Lattice parameter a of GaIn3N4 (Pm) as a function of share of In replaced by Al

The question here is at which share of In replaced by Al the lattice parameter a of GaIn3N4 (Pm) comes within 0.030 Å of 5.561 Å. I answered it with LDA calculations in CP2K. My runs can be set up at 0, 33.3, 66.7 and 100 % and nowhere else.

My first run was at 66.7 %, and the result is 5.214 Å. Too low, but from one run alone I could not tell which way to move. A second run at 100 % gives 5.009 Å. Drawing a straight line through the last two points puts the target at about 10 %. At 0 %, the closest available setting, the result is 5.569 Å. With 5.569 Å at 0 %, the target is met after three runs.

All runs are collected in the following table in the order in which they were carried out.

| share replaced (%) | a (Å) |
|---|---|
| 66.7 | 5.214 |
| 100 | 5.009 |
| 0 | 5.569 |